Finding the strain along [1-100] under uniaxial stress that gives InSe (R3m) the wanted minimum direct gap

At which strain along [1-100] under uniaxial stress does InSe (R3m) have a minimum direct gap of 0.96 eV? We accept a deviation of 0.01 eV. The calculations use r2SCAN+D3(BJ) in the unnamed code. Pick the setting from this list: -3, -2, -1 and 0 %. Other values cannot be run.

Run 1 is at 0 %. We get 0.83 eV. Our first run took an end setting. The value came out too low. So we can only move in one direction. We try -1 % and get 0.90 eV. We draw a straight line through the last two results. It meets the target at about -1.9 %. We run at -2 %, the closest setting we have, and get 0.96 eV. The result is within the tolerance. The search is done.